**A crystal among crystals of the CdI2 type with the target density**

My goal was to find, among 10 crystals of the CdI2 type, one whose density comes to 4.5 g/cm³ within 0.2 g/cm³. I ran BLYP+D3(BJ) calculations in GPAW for one candidate at a time.

The mean atomic mass is already known for every candidate, and I list it below.

```json
[
  {"candidate": "PtS2", "mean atomic mass (u)": 86.4},
  {"candidate": "PtSe2", "mean atomic mass (u)": 117.7},
  {"candidate": "TaSe2", "mean atomic mass (u)": 113.0},
  {"candidate": "SnSe2", "mean atomic mass (u)": 92.2},
  {"candidate": "HfTe2", "mean atomic mass (u)": 144.6},
  {"candidate": "HfS2", "mean atomic mass (u)": 80.9},
  {"candidate": "TiS2", "mean atomic mass (u)": 37.3},
  {"candidate": "TiSe2", "mean atomic mass (u)": 68.6},
  {"candidate": "TaS2", "mean atomic mass (u)": 81.7},
  {"candidate": "ZrSe2", "mean atomic mass (u)": 83.1}
]
```

The choice was guided by earlier results on crystals of the CdI2 type: those with a higher mean atomic mass mostly also have a higher density.

For HfS2, my first calculation, I got 6.3 g/cm³. Too high. Next I took TiSe2, whose mean atomic mass is lower (68.6 u), and got 5.6 g/cm³. A linear estimate from the two latest results gives a mean atomic mass near 49.3 u. I picked TiS2, whose mean atomic mass of 37.3 u is closest, and found 3.5 g/cm³. In short, the search is over and nothing matched. The rule behind the search, together with what I have seen so far, puts the wanted mean atomic mass between 37.3 u and 68.6 u. Not one of the candidates left to try lies between those values. Across three runs, the closest I came was TiS2, at 3.5 g/cm³.